Search for a target effective hole mass among crystals of space group C2/m

Which of 15 crystals of space group C2/m has an effective hole mass of 0.9 mₑ, within 0.1 mₑ? To answer this, the effective hole mass is computed for each candidate in turn, with mBJ in VASP. These calculations used structures relaxed in advance with PBE. Earlier calculations give the following values of band gap for the candidates.

```
candidate   band gap (eV)
KPS3                  2.9
ScInN2                2.6
NaCrSe2               1.7
Sc2Al2GaN5            2.0
Al2Ga2SnO8            4.5
SiGeSn2O8             2.7
HgSiO3                1.6
LiCrO2                3.3
Al2O3                 6.3
CsLiAu2S2             3.1
HfTi2SiO8             2.8
YGaO3                 4.9
LuScO3                5.1
Bi4PIO4               1.0
YSc2Al2N5             1.6
```

Previous results for crystals of space group C2/m show band gap and effective hole mass rising together in most cases, those with a larger band gap having a larger effective hole mass. This was used to direct the search.

1. The first calculation, for NaCrSe2, yields an effective hole mass of 0.5 mₑ.
2. Since the result is too low, Sc2Al2GaN5 is chosen next for its larger band gap of 2.0 eV. Its calculated value is 0.6 mₑ.
3. The value falls short of the target. The next candidate therefore has a larger band gap: ScInN2, at 2.6 eV, which gives 0.8 mₑ.

As the result lies within the tolerance, the search ended with this crystal.